We look for the share of Zn replaced by Cu at which Mg2Zn3CdO6 (Cm) has a mean nearest-neighbour distance of 2.013 Å, within 0.001 Å. The runs use PBE in VASP. The calculations are restricted to the settings 0, 33.3, 66.7 and 100 %.

The search begins at 33.3 %, where the value is 2.003 Å. Too low, direction unknown. Second run at 0 %: 2.013 Å. The result lies within the tolerance, and the search stops here, after two runs.